This section describes a search for the biaxial strain in the (100) plane that brings the minimum direct gap of In2TeS (Fmmm) to 0.151 eV, within 0.005 eV. All runs use r2SCAN in GPAW. The set of admissible settings is restricted to -1, 0, +1 and +2 %.

The search begins at 0 %, where the result is 0.188 eV. The result lies above the target. To establish which way the value moves, a further run is made at -1 %. It yields 0.153 eV. This is sufficiently close to 0.151 eV, and the search concludes at this point.